# Finding the thickness of a film with (001) faces at which MgF2 (rutile) reaches a target ionisation energy

At which thickness of a film with (001) faces does the ionisation energy of MgF2 (rutile) come to 7.533 eV, within 0.010 eV? This was determined from PBEsol calculations in GPAW 26.7.0. Only the settings 4.6, 7.6, 10.7 and 13.7 Å are accessible in the present set of runs.

Starting from 13.7 Å, we obtain 7.822 eV. 7.6 Å was tried next, because the first run, made at the end of the range of settings, gave a value that was too high and left candidates on one side only. It gave 7.771 eV. Because the previous step did not go far enough, the next run was at 4.6 Å. It gives 7.529 eV. This lies within the tolerance, and the search for 7.533 eV ended after three runs.